### Finding the volume per atom that gives La (diamond) a target pressure

This page tracks a search for the volume per atom that brings the pressure of La (diamond) to -4.0 GPa within 0.3 GPa, with each run done in VASP 6.6.1 at the r2SCAN level. Only the settings 32.492, 33.968, 35.446, 38.4, 39.875 and 41.354 Å³ are available for runs, so the search is limited to these.

The first run, at 38.4 Å³, gives -1.8 GPa.

Our current value is too high. Physics points the way here: a smaller volume means a higher pressure. Following that, we moved to 39.875 Å³ and obtained -3.2 GPa.

A straight line through the last two runs reaches the target at about 40.7 Å³. The nearest available setting is 41.354 Å³, and it gives -3.9 GPa.

That is close enough to the target of -4.0 GPa, and no further runs are needed.